Calculations with LDA in VASP were performed for one candidate at a time, to identify which of 13 films that contain carbon has an ionisation energy of 5.965 eV within 0.080 eV. Prior to these calculations, the crystal structures were relaxed with PBE.

Values of the band gap from earlier calculations are collected below for all candidates.

| candidate | crystal structure | film | band gap (eV) |
|---|---|---|---|
| Na4ZrCO6(100) | C2 | 14.0 Å | 2.93 |
| KYC4(010) | C2/m | 7.7 Å | 2.55 |
| Si2GeC(100) | Pmn2_1 | 8.6 Å | 0.36 |
| SiC(110) | zinc blende | 12.4 Å, H-capped | 1.75 |
| KCaCO3F(11-20) | P-6m2 | 7.7 Å | 3.77 |
| Si3Ge5C2(010) | Cm | 7.3 Å | 0.31 |
| In2CS(11-20) | R3m | 11.5 Å | 0.26 |
| HfSiC2(11-20) | R3m | 8.3 Å | 0.69 |
| TiSi3C4(11-20) | P3m1 | 7.8 Å | 0.75 |
| Si3GeC2(110) | C222_1 | 9.1 Å | 0.47 |
| GePb3C2(11-20) | P3m1 | 6.0 Å | 0.19 |
| Al2CS(11-20) | P3m1 | 5.2 Å | 0.76 |
| LiBC(11-20) | P6_3/mmc | 4.1 Å | 0.21 |

Among films that contain carbon, a larger band gap has mostly gone with a higher ionisation energy in earlier results, and the selection was made accordingly. The first candidate is TiSi3C4(11-20), with an ionisation energy of 4.963 eV. The value lies below the target. KYC4(010), whose band gap is larger at 2.55 eV, was calculated next and gives 5.966 eV. This crystal is the one sought, and the search ends after two runs.